Given 11 crystals that contain gallium, we look for one whose minimum direct gap equals 3.30 eV within 0.10 eV, calculating candidates one by one with PW91 in ABINIT. All structures had been relaxed with PBEsol before these calculations were made. Known values of the mean atomic mass for the candidates are as follows.

| candidate | mean atomic mass (u) |
|---|---|
| GaAl3N4 (P3m1) | 26 |
| GaAlP2 (Cm) | 40 |
| Al3GaO6 (R3) | 25 |
| AlGaIn2O6 (P-6m2) | 42 |
| GaAs (zinc blende) | 72 |
| Sr2CaGa3Ge3H3 (R3) | 54 |
| GaAl3N4 (Cm) | 26 |
| AlGa2N3 (P6_3mc) | 35 |
| Al2GaSb3 (P3m1) | 81 |
| ScGaN2 (R-3m) | 36 |
| Al3GaSb4 (P3m1) | 80 |

The choice is guided by a trend seen in earlier results for crystals that contain gallium: a higher mean atomic mass mostly comes with a smaller minimum direct gap.

1. The first candidate is GaAlP2. Its minimum direct gap comes out as 1.57 eV.
2. The result is below target, so a lower mean atomic mass is called for. Al3GaO6 has 25 u and comes out at 4.98 eV.
3. Drawing a straight line through the last two points gives a target mean atomic mass of about 32 u. The candidate closest to this is AlGa2N3, with 35 u. It yields 2.55 eV.
4. This is too low, so a crystal with a lower mean atomic mass is tried next: GaAl3N4 (P3m1), whose mean atomic mass is 26 u. It gives 3.35 eV.

Since this agrees with the target 3.30 eV, the crystal sought has been found.